We seek the strain along [001] under uniaxial stress that brings the band gap of Ba3SrO4 (Pm-3m) to 2.12 eV. The tolerance is 0.01 eV. Calculations use PBE in VASP 6.6.1. Calculations are available only at 0, +1.5, +3 and +4.5 %.

The first run, at +1.5 %, gives 2.08 eV.

The value lies below the target. A second run, at +4.5 %, gives 2.02 eV and shows the direction.

A linear estimate from the last two runs gives about −0.5 %. We run at 0 %, the closest setting, and obtain 2.12 eV.

The tolerance is met, and the search ends here.